Question: which share of La replaced by Y gives LaN (rock salt) a volume per atom of 17.183 Å³, to within 0.200 Å³? Runs with UPET 0.3.1 at the PET-OMat-S level settle it. No setting other than 0, 25, 50, 75 and 100 % can be run.

The run at 100 % comes first and gives 14.742 Å³.

With the first run at an extreme setting and its value too low, the search can only continue to one side. 75 % gives 15.794 Å³.

A linear estimate from the last two runs puts the target at about 42 %, so we run the closest setting, 50 %, and get 16.810 Å³.

The step helped but fell short. A run further on, at 25 %, gives 17.766 Å³.

No setting meets the target. 25 % and 50 % are neighbouring settings whose results bracket 17.183 Å³, but neither is within tolerance. The closest is 50 %, with 16.810 Å³, and a straight line between the two reaches the target at about 40 %.